Search among crystals that contain silicon for a wanted minimum direct gap

Calculations with AM05 (VASP 6.6.1) were run on one candidate after the other to find which of 11 crystals that contain silicon has a minimum direct gap of 2.366 eV, with a tolerance of 0.100 eV. Prior to computing the properties, each structure was relaxed with PBE. The table that follows gives the mean atomic mass of each candidate, known in advance.

\begin{tabular}{lrr}
\hline
candidate & structure & mean atomic mass (u) \\
\hline
SiGePbO6 & P2 & 45 \\
Si4SnC5 & Imm2 & 29 \\
TiSiO4 & Cmmm & 23 \\
Ge2SiN4 & Cc & 33 \\
Si2GeN4 & R3m & 26 \\
Si2SnO6 & C222 & 30 \\
Si7GeC8 & P3m1 & 23 \\
SiGe4 & C2/m & 64 \\
RuSi & P2\_13 & 65 \\
Si6GeC7 & R3m & 23 \\
Si7SnC8 & P3m1 & 26 \\
\hline
\end{tabular}

The choice of candidates was guided by earlier results for crystals that contain silicon, in which those with a higher mean atomic mass mostly show a smaller minimum direct gap.

For SiGe4, the first candidate, the result is 0.241 eV. Since the value is below the target, the next choice is Ge2SiN4, whose mean atomic mass is lower at 33 u. The result is 2.377 eV. The search thus ends with this crystal, which meets the target within the tolerance.